**Crystals that contain copper: locating a crystal with a prescribed longitudinal speed of sound**

We searched 15 crystals that contain copper for a crystal whose longitudinal speed of sound equals 3.51 km/s to within 0.10 km/s, calculating one candidate at a time with PET-OMat-S in UPET.

Known values of the mean atomic mass for all candidates were as follows.

```
candidate,mean atomic mass (u)
Cu3Ru (R-3m),73
K2CuPbBr6 (Fm-3m),83
Al2CoCu (Pmc2_1),44
AlCu3Pt4 (I4/mmm),125
BaCuGe3 (I4mm),84
Co2Ni3Cu3 (P-4m2),61
In4CuAu (P4/mmm),120
FeCu5Sn6 (R-3),90
CuAgSn (half-Heusler),97
TiAl2Cu (Imm2),41
TaCoCuIr (Pmmm),124
Cu3SbTe4 (I-42m),103
MgCdCu2O4 (P3m1),41
Cu2AuPdSn2 (I4mm),111
Zn2CdCuO4 (P3m1),46
```

Earlier results for crystals that contain copper showed that those with a higher mean atomic mass mostly had a lower longitudinal speed of sound. This guided the choice of candidates.

For TiAl2Cu, the first crystal calculated, the result was 6.10 km/s. The result was too high, so a crystal with a higher mean atomic mass was chosen next: In4CuAu, with a mean atomic mass of 120 u. It gave 3.12 km/s. The straight line through the previous two results reached the target at a mean atomic mass of about 110 u. Among those left, Cu2AuPdSn2 was nearest, at 111 u, and its result was 3.49 km/s. This value agreed with the target of 3.51 km/s within the tolerance, and the crystal was taken as the one sought.